Setting the share of Ca replaced by Mg for a target lattice parameter a in CaO (rock salt)

At which share of Ca replaced by Mg does the lattice parameter a of CaO (rock salt) reach 4.705 Å, to within 0.030 Å? Calculations with MACE-MPA-0 in MACE 0.3.16 answer the question. The available runs cover 0, 25, 50, 75 and 100 % and nothing in between.

We start at 50 % and obtain 4.595 Å.

This falls short of the target, but with only one result the direction is unclear. A second run at 0 % gives 4.832 Å.

The last two results, joined by a straight line, suggest about 27 %. At 25 %, the nearest setting on offer, the value is 4.725 Å.

This lies close enough to the target to end the search.